For SnSe (single layer), we search for the biaxial strain in its plane that gives a band gap of 1.001 eV, within 0.020 eV. Each run uses LDA (VWN) in FLEUR. All structures come from a prior relaxation with PBE. We pick the answer from 0, +1.2, +2.4 and +4.8 %, because those are the only settings we can run.

We start at 0 % and get 0.872 eV. We begin at the edge of the range and get a value that is too low. This leaves one direction open, so we continue with +1.2 % and obtain 0.990 eV. That is close enough to the target of 1.001 eV, and the search ends.